The volume per atom of KTaO3 (cubic perovskite) is to be brought to 12.845 Å³, with a tolerance of 0.020 Å³, by varying the biaxial strain in the (001) plane. All values are obtained from PBEsol calculations in Quantum ESPRESSO. Only a limited set of settings is available for the calculations, namely -0.75, 0, +0.75 and +1.5 %.

At 0 %, the calculation yields 12.674 Å³.

It is known that stretching a crystal usually gives it more volume. With the current value too low, the setting is therefore moved to +1.5 %, and 12.994 Å³ is obtained.

A straight line through the last two runs reaches the target at about +0.80 %. The nearest available setting is +0.75 %, which gives 12.834 Å³.

This value is accepted, as it lies within the tolerance of the target.